**Finding the biaxial strain in the (001) plane that gives Al3GaSb2As2 (Cmm2) a set minimum direct gap**

The task: find the biaxial strain in the (001) plane that gives Al3GaSb2As2 (Cmm2) a minimum direct gap of 0.421 eV, within 0.010 eV. We calculate with PBE in GPAW 26.7.0. The geometries are those relaxed with PBEsol, not with the method used for the values. We restrict the search to the settings we can compute, which are 0, +1.2, +2.4 and +3.6 %.

We begin with 0 %. This gives 0.528 eV. The first run used a setting at one end of the range and gave a value that is too high. Only settings on one side remain. The next run therefore uses +2.4 %, which gives 0.417 eV. That is close enough to 0.421 eV, and we stop here after two runs.